Question: at what shear strain ε_xy does the minimum direct gap of BP (zinc blende) reach 3.19 eV, within 0.03 eV? I answered this with LDA calculations in the unnamed code. Only 0, +0.29, +0.57, +0.86, +1.43, +1.71 and +2 % can be run, and nothing in between.

Starting at 0 % gives 3.43 eV. Result of the first run is too high, and it was taken at the outermost setting. The search therefore continues on the only side left, with +0.29 %, giving 3.35 eV. From a linear estimate the target lies at about +0.87 %, so next is +0.86 %, the closest available. It gives 3.20 eV. The target was 3.19 eV, and this result is within the tolerance, which ends the search.

Each run mentioned above is listed below, in the order it was performed.

```
strain (%)  minimum direct gap (eV)
0                              3.43
0.29                           3.35
0.86                           3.20
```